Finding the pressure at which BeBr2 (fluorite) reaches a given density

We want to find the pressure that brings the density of BeBr2 (fluorite) to 4.27 g/cm³, with a tolerance of 0.06 g/cm³, using PBE calculations in the unnamed plane-wave code. Runs are available only at -2, -1, 0, 1.8, 4.2, 9, 18, 30, 45 and 60 GPa, and no intermediate settings may be used.

A first calculation at 4.2 GPa yields 4.43 g/cm³.

At this stage the value is too high. It is known that pressure raises the density, and so the setting -2 GPa should bring the value closer to the target. The run gives 3.92 g/cm³.

From a linear estimate through the last two runs, the target should lie near 2.3 GPa. The closest setting on offer is 1.8 GPa, which gives 4.26 g/cm³.

This is within the tolerance of the target, so the search ends here.